Searching among crystals of four elements for a crystal with a target transverse speed of sound

This experiment searches 14 crystals of four elements for a transverse speed of sound of 2.556 km/s, allowing 0.070 km/s either way. Each candidate is calculated separately with PW91, using SIESTA. Known values of the mean atomic mass for the candidates are as follows.

| candidate | mean atomic mass (u) |
|---|---|
| Ba3In2Cl2O5 (I4/mmm) | 66.0 |
| LuZnAlPd (F-43m) | 93.4 |
| LiZnAlF6 (P312) | 23.7 |
| AlIn2SbAs2 (I-4m2) | 88.0 |
| AlIn2SbP2 (I-4m2) | 73.4 |
| Li2TaNbO6 (R3) | 38.4 |
| Cd3TeSeS (P3m1) | 96.0 |
| BaCaTi2O6 (P4mm) | 36.9 |
| Li2TiWO6 (R3) | 34.2 |
| Sr2NbSnO6 (P4/mmm) | 48.3 |
| Ag2ReTcO8 (I-4) | 52.2 |
| ScV2BrN2 (P-6m2) | 42.5 |
| MgCdAsCl (P-6m2) | 61.8 |
| Ti2Pt2SiGe (P-4m2) | 97.8 |

Earlier results for crystals of four elements show that those with a higher mean atomic mass mostly have a lower transverse speed of sound. This guides the choice of the next candidate. The first candidate is BaCaTi2O6, with a transverse speed of sound of 2.732 km/s. The value is too high. We move to a higher mean atomic mass and take ScV2BrN2 (42.5 u), which gives 3.321 km/s. With ScV2BrN2 the value moved away from the target, contrary to the rule of thumb. The mean atomic mass evidently does not decide everything, and the search goes on. Since the value is too high, the next crystal should have a higher mean atomic mass. The choice is AlIn2SbP2, at 73.4 u, and it yields 2.542 km/s. The result matches the target of 2.556 km/s within the tolerance, and this crystal is the one sought. The search ends after three runs.